**Biaxial strain in the (100) plane as a control on the density of TiSiO4 (I4_1md)**

At which biaxial strain in the (100) plane does the density of TiSiO4 (I4_1md) come to 4.19 g/cm³, within 0.01 g/cm³? We answer this with PBE calculations in Quantum ESPRESSO. Runs are available at -1.5, -0.75, 0, +0.75 and +1.5 % and at no other setting.

The first run, at +1.5 %, gives 4.05 g/cm³. It is known that stretching a crystal usually lowers its density. As the present result is too low, the search continues with +0.75 % and finds 4.10 g/cm³.

A straight line through the last two runs reaches the target at about −0.60 %. The nearest available setting, −0.75 %, gives 4.19 g/cm³. This falls inside the tolerance, and no further run is needed.